Which biaxial strain in the (110) plane gives CuPN2 (I-42d) a mean nearest-neighbour distance of 1.752 Å, within 0.002 Å? We answer this with r2SCAN-L calculations in VASP. We treat the settings as a discrete list: -2.4, -1.6, -0.8 and 0 %. A run at any value outside this list is not possible.

We start with -2.4 % and obtain 1.739 Å. So far the result is too low. We know that stretching a crystal usually moves its atoms apart. This points us to -0.8 %, and the run there gives 1.755 Å.

The results at -2.4 % and -0.8 % enclose the target. A run at -1.6 %, between them, gives 1.747 Å. We find no setting within the tolerance. The results for -1.6 % and -0.8 % enclose the target, 1.752 Å, and -0.8 % lies closest at 1.755 Å. Drawing a straight line between the two, we estimate the target at about -1.10 %.